The task: find the share of Te replaced by S that gives ZnTe (zinc blende) a volume per atom of 28.3 Å³, within 0.4 Å³. We calculate with Stillinger-Weber in LAMMPS. Only a fixed set of settings is available: 0, 25, 50, 75 and 100 %.

At 25 % the calculation gives 26.1 Å³. Too low. To find the direction we need a second point. At 50 % the result is 24.2 Å³. Wrong direction. We switch to 0 % on the other side and get 28.4 Å³. The result is within the tolerance, so no further run is needed.

The table lists every run above in the order it was made.

| share replaced (%) | volume per atom (Å³) |
|---|---|
| 25 | 26.1 |
| 50 | 24.2 |
| 0 | 28.4 |